# Screening crystals that contain tin for a chosen shear modulus

The question is which of 10 crystals that contain tin has a shear modulus of 19 GPa, within 4 GPa. The shear modulus is calculated with MACE-MPA-0 in MACE, one candidate at a time. Earlier calculations give the formation energy of each candidate, as listed in the table below.

| candidate | formation energy (eV/atom) |
|---|---|
| InPtSn (Pmmn) | -0.50 |
| Si5Ge3Sn2 (R3m) | 0.08 |
| CdSnP2 (R3m) | -0.05 |
| CoAgSn2 (Pmn2_1) | 0.09 |
| Hf2SiSnO8 (Cmm2) | -2.91 |
| AuPd2SnSb (P3m1) | -0.33 |
| Mg3Al2SnO8 (Cm) | -2.72 |
| ZrHfSnPb3O9 (Cm) | -2.29 |
| SiGe3Sn2N8 (C2) | -0.11 |
| SiGeSn2O8 (P-1) | -1.99 |

Among crystals that contain tin, a higher formation energy has mostly come with a lower shear modulus in earlier results, which guides the selection.

Starting with Mg3Al2SnO8, the result is 71 GPa. Since the result lies above the target, the next candidate should have a higher formation energy. The choice is InPtSn (-0.50 eV/atom), giving 29 GPa. A linear estimate from the last two results places the target near a formation energy of 0.03 eV/atom. The closest remaining candidate is Si5Ge3Sn2 (0.08 eV/atom), which gives 32 GPa. Contrary to the rule of thumb, Si5Ge3Sn2 lies further from the target, which shows that the formation energy does not decide alone. The search continues. Since the result is too high, CoAgSn2 is taken next, with its higher formation energy of 0.09 eV/atom. It gives 19 GPa. This crystal matches the target, and the search ends here.